The strain along [010] under uniaxial stress at which LuTaO4 (P2/c) reaches a given effective hole mass

Target: an effective hole mass of 2.04 mₑ for LuTaO4 (P2/c), within 0.02 mₑ. Variable: strain along [010] under uniaxial stress. Method: LAK in VASP 6.6.1. The crystal structures were relaxed beforehand with a different method, r2SCAN. Runs can be made only at 0, +0.5, +1 and +1.5 %. Settings in between cannot be run.

The search begins at +0.5 %, with a result of 2.14 mₑ. This is too high. One run does not show the direction. A second run at +1.5 % gives 2.52 mₑ. The step went the wrong way. At 0 %, on the opposite side, the value is 2.05 mₑ. The result is close enough to the target 2.04 mₑ. No further run is needed.